The aim here is to identify, among 8 films that contain titanium, a crystal whose electron affinity equals 3.775 eV within 0.060 eV. Candidates are calculated one after another with PBE in CP2K 2026.2. The structures used here are those obtained from a previous relaxation with r2SCAN.

The candidates, together with their band gaps from earlier calculations, are listed below.

```
candidate	crystal structure	film	band gap (eV)
Zr2HfTiO8(010)	Cmmm	10.3 Å	1.553
ZrTiO4(100)	Pmma	9.7 Å	2.222
Li2TiF6(001)	P4_2/mnm	18.1 Å	4.570
MgTi2O5(001)	Cmcm	15.0 Å	2.191
MgTiO3(001)	C2/m	12.7 Å	2.891
TiSiO4(100)	C2/m	4.4 Å	1.601
K2TiF6(10-10)	P-3m1	19.8 Å	4.919
TiGeO4(010)	Cmmm	9.8 Å	0.755
```

The choice is guided by a trend in earlier results for films that contain titanium: those with a larger band gap mostly show a smaller electron affinity. For K2TiF6(10-10), the first candidate, the calculation yields 2.412 eV. Being too low, this value points to a crystal with a smaller band gap. ZrTiO4(100), with 2.222 eV, is calculated next and gives 4.292 eV. A linear estimate from the last two results suggests a band gap of roughly 2.964 eV. Among the candidates left, MgTiO3(001) (2.891 eV) is nearest, and its calculation yields 3.745 eV. The result matches the target of 3.775 eV, so this crystal is the one sought.